I want to find which of the 10 crystals that contain lithium reaches a formation energy of -1.6211 eV/atom, within 0.0600 eV/atom. To answer this I calculate one candidate at a time with PBE in VASP.

The candidates and their mean nearest-neighbour distances, taken from earlier calculations, are listed below.

| candidate | structure | mean nearest-neighbour distance (Å) |
|---|---|---|
| Li2InPt | F-43m | 2.7628 |
| SrLi2Nb2O7 | I4/mmm | 2.0451 |
| Li2InFeO4 | I-4m2 | 2.0863 |
| Li6MoO6 | R-3 | 1.9236 |
| Li2CO3 | P6_3/mcm | 1.5867 |
| Li2VZnO4 | P-6m2 | 1.9072 |
| LiScBi2O7 | C2 | 2.0375 |
| Ba2Ca2LiMg3Zn4 | Pm | 3.0644 |
| LiGaSn2O6 | R3 | 2.0292 |
| LiCdPO4 | I-4 | 1.7177 |

Earlier results for crystals that contain lithium show that those with a larger mean nearest-neighbour distance mostly have a higher formation energy. I used this to guide the choice.

First run: LiGaSn2O6, giving -1.7125 eV/atom. The value lies below the target, which points to a larger mean nearest-neighbour distance. The next candidate is Li2InFeO4, with 2.0863 Å, and it yields -1.6190 eV/atom. That is within tolerance of the target, so this is the crystal the search was for.